We ask at which thickness of a film with (0001) faces the mean nearest-neighbour distance of Zr (hcp) reaches 3.078 Å, within 0.002 Å, and answer this with ADP calculations in LAMMPS. Runs are available at 7.7, 10.2, 12.8 and 15.4 Å and at no other settings.

At 12.8 Å, the starting point, the result is 3.099 Å. This is too high, and a single run does not tell us which way to go, so we made a second run at 7.7 Å. It gives 3.073 Å. The target lies between the results at 7.7 Å and 12.8 Å, so we ran next at 10.2 Å, between the two. It gives 3.077 Å. This meets the target: at 10.2 Å, the result is 3.077 Å, after three runs in total.